The task is to find the biaxial strain in the (0001) plane at which the density of Ta3NbC4 (R-3m) reaches 12.54 g/cm³, within 0.03 g/cm³. This is answered by calculations with PET-MAD-S 1.6 in UPET. A run may be performed at each of the settings -1.5, 0, +1.5 and +3 %, but at no other setting.

The search begins at 0 %, where the result is 12.72 g/cm³. The current value is too high. It is known that stretching a crystal usually lowers its density, so the search continues with +3 %, which yields 12.35 g/cm³. A linear estimate from the last two results places the target at about +1.5 %. The closest setting available, +1.5 %, gives 12.54 g/cm³. The result agrees with the target of 12.54 g/cm³ within the tolerance, so the search is complete after three runs.